At which pressure does the volume per atom of ZrTiPb2O6 (P4/mmm) come to 13.16 Å³, within 0.04 Å³? I tried to answer this with MACE-MPA-0 calculations in MACE. I could only run the calculations at 0, 2.5, 5, 7.5 and 10 GPa, so the answer has to come from those settings.

The first calculation, at 0 GPa, comes out at 13.70 Å³. So far the value was too high. It is well established that pressure lowers the volume per atom, so the next setting to try was 2.5 GPa, and it gave 13.50 Å³. The linear estimate from the last two runs is about 6.8 GPa. The nearest setting I can use is 7.5 GPa, which gives 13.14 Å³. That result lies within the tolerance, so three runs were all it took.